# A wanted minimum direct gap for ScTa2GaO8 (Imm2): finding the right pressure

A value of the pressure is looked for at which the minimum direct gap of ScTa2GaO8 (Imm2) lies within 0.006 eV of 2.512 eV. The calculations are done in Quantum ESPRESSO 7.5 with PBE. For this question, the settings at which runs can be carried out are 0, 2.5, 5, 7.5 and 10 GPa, and no others.

First, the calculation is run at 0 GPa, giving 2.424 eV. The search was started at an extreme setting, and the result came out too low. Only one direction is left open. With 2.5 GPa, the next run yields 2.457 eV.

By a linear estimate through the last two points, about 6.7 GPa would be needed. The run is therefore made at 7.5 GPa, the nearest available setting, and gives 2.515 eV. The difference from the target, 2.512 eV, is now within the tolerance, so the search can be ended.